The task is to find the pressure at which Ca2TiSnO6 (Pmm2) has a lattice parameter a of 3.8778 Å, to within 0.0050 Å. Calculations with PET-OMAD-S, performed in UPET, provide the answer. Runs are available at 0, 4, 8 and 16 GPa and at no other settings.

A first calculation is made at 0 GPa. The result is 3.9160 Å. The value obtained so far is too high. Since pressure usually shortens the lattice parameters, the next run uses 4 GPa, which gives 3.8918 Å. From the last two runs, a linear estimate gives about 6.3 GPa. The next run is made at 8 GPa, the setting closest to it, with the result 3.8676 Å. Since 4 GPa and 8 GPa are neighbouring settings whose results bracket the target of 3.8778 Å, and neither result is within the tolerance, no available setting satisfies the condition. The nearest result is 3.8676 Å, obtained with 8 GPa. By linear interpolation the target corresponds to about 6.3 GPa.

The following table records each of the preceding runs, arranged in the order in which they were made.

| pressure (GPa) | a (Å) |
|---|---|
| 0 | 3.9160 |
| 4 | 3.8918 |
| 8 | 3.8676 |